The question now is which of 8 crystals of two elements has a shear modulus of 82.06 GPa, to within 3.00 GPa. I calculate the shear modulus with LDA in VASP, one candidate at a time. I start from the volume per atom of the candidates, which is known from earlier calculations:

```
candidate	structure	volume per atom (Å³)
SiGe	R-3m	20.88
SiGe9	I-4m2	21.94
CuRu	CsCl type	12.12
AlCo	CsCl type	10.96
SnSe	rock salt	25.72
TiMo2	CdI2 type	15.00
MgTe	wurtzite	32.51
AgBr	zinc blende	27.47
```

For crystals of two elements, I know from earlier results that the shear modulus mostly falls as the volume per atom rises. Where I need a lower shear modulus, I pick a candidate whose volume per atom is larger. Starting with MgTe, I get 11.59 GPa. The value falls short, so I look for a smaller volume per atom and pick SiGe, at 20.88 Å³. Its result is 58.61 GPa. Drawing a straight line through the two latest points, I expect the target at a volume per atom of about 15.08 Å³. I take TiMo2, at 15.00 Å³, the nearest one left, and obtain 75.15 GPa. A straight line through the last two results puts the target at a volume per atom of about 12.54 Å³. Of the crystals left, CuRu comes nearest, at 12.12 Å³, and it gives 80.53 GPa. That is within the tolerance, so this is the crystal I was looking for.